The question is which of 10 crystals of four elements has a refractive index of 1.90, within 0.02. Candidates were calculated one after another with r2SCAN using the unnamed plane-wave code.

Earlier calculations have provided the minimum direct gap for each candidate. These values are given below.

```
candidate   structure  minimum direct gap (eV)
Ba2TiSiO6       Fm-3m                      2.6
K2Au2GeSe4       Fddd                      1.7
Zn4SiGe3N8         P1                      2.4
MgCdGe2P4         I-4                      1.8
Ca2SiGeN4         I-4                      4.3
BaNa2SiS4       I-42m                      3.3
Sc2GeSnO7          Cm                      4.4
K2NaAlF6        Fm-3m                      8.2
Ba2ZrPbO6       Fm-3m                      2.8
LiPbBO4           I-4                      2.2
```

Among crystals of four elements, a larger minimum direct gap has been found in earlier results to go mostly with a lower refractive index, and the choice of candidates was guided accordingly. The calculation for MgCdGe2P4, taken first, gave 3.08. As the value exceeded the target, K2NaAlF6, whose minimum direct gap is larger at 8.2 eV, was calculated next and gave 1.40. A crystal with a smaller minimum direct gap was needed after this low value, and Sc2GeSnO7, at 4.4 eV, was calculated, giving 1.91. Since the result corresponds to the target of 1.90, this crystal was taken as the one sought.